The aim is to find which of 10 crystals of space group R-3m that contain gold has a mean nearest-neighbour distance of 2.925 Å, to within 0.030 Å. The mean nearest-neighbour distance is calculated for one candidate at a time with PW91 in SIESTA.

The search is guided by the mean atomic mass, which is already known for all candidates:

\begin{tabular}{lr}
\hline
candidate & mean atomic mass (u) \\
\hline
La2AlAgAu4 & 150.1 \\
AuPO2 & 65.0 \\
ScAuO2 & 68.5 \\
Ni4CuAuSn2 & 91.6 \\
Cu3Au3Sn2 & 127.4 \\
AuAsO2 & 76.0 \\
TlAuO2 & 108.3 \\
La2AgAu4Pb & 172.6 \\
AuSbO2 & 87.7 \\
La2GaAgAu4 & 155.4 \\
\hline
\end{tabular}

For crystals of space group R-3m that contain gold, previous results indicate that the mean nearest-neighbour distance is mostly larger where the mean atomic mass is higher, and the search makes use of this.

1. First to be calculated is AuSbO2, with a mean nearest-neighbour distance of 2.126 Å.
2. Since the result is below the target, La2AgAu4Pb is chosen next for its higher mean atomic mass of 172.6 u. Its result is 3.024 Å.
3. A straight line through the two most recent results gives an estimated mean atomic mass of 163.2 u for the target. La2GaAgAu4, whose mean atomic mass of 155.4 u is the nearest available, gives 2.925 Å.

The result is within tolerance of the target, which identifies this as the crystal sought.